This search looks for the share of Se replaced by Te at which the volume per atom of Ga2Se3 (Cc) hits 32.0 Å³ to within 0.3 Å³, using r2SCAN as implemented in VASP 6.6.1. The setup allows runs at 0, 33.3, 66.7, 83.3 and 100 % and at nothing in between.

Our first setting is 66.7 %. It gives 30.1 Å³. Below target. To learn which way the value moves, we run at 0 % as well and obtain 25.1 Å³. The last step went the wrong way, so we go to the other side, to 100 %. It gives 32.0 Å³. That is within the tolerance, so the search ends here.

The runs described above are listed below in the order in which they were made.

```
share replaced (%)	volume per atom (Å³)
66.7	30.1
0	25.1
100	32.0
```